The aim was to find the biaxial strain in the (0001) plane at which the density of CoMo (R-3m) reached 9.390 g/cm³, within 0.020 g/cm³. Calculations with PBE in the unnamed plane-wave code were used. Runs were possible only at -1.5, -0.75, 0, +0.75 and +1.5 %.

The first run, at 0 %, gave 9.601 g/cm³. The value so far was too high. Since stretching a crystal usually lowers its density, the next run used +0.75 %, which gave 9.496 g/cm³.

From a straight line through the last two points, the target lay at about +1.51 %. A run at the nearest available setting, +1.5 %, returned 9.396 g/cm³. The search stopped at +1.5 %, where the result of 9.396 g/cm³ met the target.